The question addressed here is which of 16 crystals of space group I4_1/amd has a volume per atom of 12.311 Å³, within 0.400 Å³. The volume per atom is calculated with PBE in CP2K 2026.2, one candidate at a time.

The following table gives the mean atomic mass of every candidate, which is known in advance.

| candidate | mean atomic mass (u) |
|---|---|
| MgO2 | 18.77 |
| CsReSe4 | 105.83 |
| LiGaO2 | 27.17 |
| HfSiO4 | 45.10 |
| LuNbO4 | 55.31 |
| YAsO4 | 37.97 |
| BaAg4N2 | 85.26 |
| V2N | 38.63 |
| SnO2 | 50.24 |
| CaWO4 | 47.99 |
| LuTaO4 | 69.99 |
| NiCu | 61.12 |
| HfO2 | 70.16 |
| HfSnO4 | 60.20 |
| HfTiO4 | 48.39 |
| NbO2 | 41.63 |

Among crystals of space group I4_1/amd, a higher mean atomic mass has mostly gone with a larger volume per atom in earlier results, and the search makes use of this.

The first candidate is HfSnO4, whose volume per atom comes out as 13.230 Å³. The result lies above the target. Moving to a lower mean atomic mass, the next candidate is LuNbO4, at 55.31 u, and it gives 14.383 Å³. The result for LuNbO4 does not follow the rule of thumb, as it moved away from the target. The mean atomic mass is therefore not all that matters, and the search is continued. Since the value is too high, a candidate with a lower mean atomic mass follows, namely SnO2 with 50.24 u. The calculation gives 14.469 Å³. Contrary to expectation from the rule of thumb, the result for SnO2 moved away from the target. The mean atomic mass is thus only a partial guide, and the search goes on. With the value too high, HfSiO4 is chosen next for its lower mean atomic mass of 45.10 u. Its result is 10.857 Å³. Since the value is too low, a candidate with a higher mean atomic mass follows, namely HfTiO4 with 48.39 u. The calculation gives 12.272 Å³. This crystal is the one looked for, and no further candidates need to be examined.